Using Quantum ESPRESSO with PBE, I searched for the pressure at which the mean nearest-neighbour distance of SiC (zinc blende) comes to 1.8904 Å, within 0.0008 Å. The runs are limited to the following settings: 0, 2, 4 and 6 GPa.

Run 1 at 0 GPa comes out at 1.8963 Å. The value so far is too high. Since pressure usually brings the atoms closer together, the next run goes to 4 GPa, which gives 1.8848 Å. The last two runs, joined by a straight line, hit the target at roughly 2.1 GPa. 2 GPa is the nearest setting I can use, and it gives 1.8904 Å. Good enough. The search ends here, after three runs in total.